The task is to find, among 13 crystals of four elements, one with a maximum zone-centre phonon frequency without LO shift of 333.0 cm⁻¹ within 20.0 cm⁻¹. The maximum zone-centre phonon frequency without LO shift is calculated with PET-MAD-S 1.6+D3(BJ) in UPET, candidate by candidate.

Each candidate's mean atomic mass is known beforehand:

\begin{tabular}{lrr}
\hline
candidate & structure & mean atomic mass (u) \\
\hline
ScCuBr2Cl2 & Cm & 57 \\
ZnHgSeS & R3m & 94 \\
SbAsTeSe2 & P2/m & 96 \\
Cs2Ba2Br3Cl3 & Pmm2 & 89 \\
BeCdSeS & R3m & 58 \\
ScSbTeSe2 & R3m & 90 \\
YScInN3 & I4mm & 48 \\
Sb4Te3Se2S & Cm & 106 \\
Bi2Sb2Te5S & Pm & 133 \\
AlGaAg2Se4 & I-4 & 79 \\
InBiSb4Te9 & Cm & 131 \\
CdHgPCl & R3m & 95 \\
BiSb3Te4S2 & Cm & 115 \\
\hline
\end{tabular}

For crystals of four elements, earlier results link a higher mean atomic mass mostly to a lower maximum zone-centre phonon frequency without LO shift. The next candidate is chosen accordingly. We start with ScSbTeSe2. Its maximum zone-centre phonon frequency without LO shift comes out as 257.0 cm⁻¹. The value falls short, so we choose a lower mean atomic mass. AlGaAg2Se4, with 79 u, gives 348.7 cm⁻¹. This is the crystal that was looked for, and the search ends.